For GaCuAsCl (I2_12_12_1), the question is what biaxial strain in the (100) plane gives a minimum direct gap of 0.31 eV, within 0.01 eV. Runs at different settings were calculated in Quantum ESPRESSO with PBE. It should be kept in mind that runs are possible only at -2.4, -1.6, -0.8 and 0 %.

Starting at -2.4 %, the calculated value is 0.42 eV. Since the first result was too high and it came from the setting at the very end of the range, the search had to move in the only direction left. This led to -1.6 %, which gave 0.38 eV. A linear estimate from the last two runs gives about -0.20 %. The next run is therefore made at 0 %, the nearest available setting, and gives 0.32 eV. This result is close enough to the target of 0.31 eV, and the search stops after three runs.